Task: find the share of Ge replaced by Sn at which Si3Ge (R3m) has a lattice parameter b of 4.03 Å ± 0.01 Å, using PBEsol in the unnamed code. Runs can be done only at 0, 33.3, 66.7 and 100 %.

The first run, at 0 %, gives 3.88 Å.

An extreme setting was tried first. Its result falls short of the target, which leaves settings on one side only. Next: 33.3 %, with 3.93 Å.

A straight line through the last two runs reaches the target near 100 %. The nearest available setting is 100 %, which gives 4.03 Å.

The result is close enough to 4.03 Å, and the search ends here.